**Step by step: choosing the share of Ga replaced by Al for a wanted Debye temperature in GaInSb2 (P3m1)**

Here we want to know what share of Ga replaced by Al brings the Debye temperature of GaInSb2 (P3m1) to 225.5 K, within a tolerance of 0.8 K. Each step is a calculation with r2SCAN using VASP 6.6.1. Before you choose, check which settings are available. The calculations exist only for 0, 33.3, 66.7 and 100 %.

At 66.7 %, the first run comes out at 237.4 K.

Too high so far. One run is not enough to tell the direction, so the next calculation is at 0 %, giving 225.9 K. Here the result matches the target of 225.5 K within the tolerance, and the search ends.